# Volume per atom of Si4Ge5Sn (I-4m2) as a function of biaxial strain in the (001) plane

For Si4Ge5Sn (I-4m2), the biaxial strain in the (001) plane is sought that gives a volume per atom of 22.22 Å³ to within 0.05 Å³. Each setting is evaluated with PBE in VASP. Runs can be carried out at -3.6, -2.4, -1.2 and 0 %, and at no other settings.

The first run, at 0 %, gives 23.33 Å³. It is known that stretching a crystal usually gives it more volume. With the current value too high, the search therefore continues at -1.2 %, where the result is 22.98 Å³. A linear estimate based on the last two results gives about -3.8 %. At -3.6 %, the nearest available setting, the value is 22.25 Å³. That value is acceptable, and the search is complete.